Finding the strain along [111] under uniaxial stress that gives GaP (zinc blende) a desired transverse strain

Calculations with PBEsol in Quantum ESPRESSO are used to determine the strain along [111] under uniaxial stress at which GaP (zinc blende) reaches a transverse strain of 0.40 %, allowing a deviation of 0.04 %. Calculations are available only at -2, -1, +1 and +2 %, so the answer can be given only in terms of these settings.

At +1 %, the initial run produces −0.18 %. It is established that a crystal that is stretched in one direction usually shrinks across it. As the value found up to this point is too low, the search continued at −2 %, where the calculation gave 0.39 %. The result is thus within the tolerance, which concludes the search after two runs.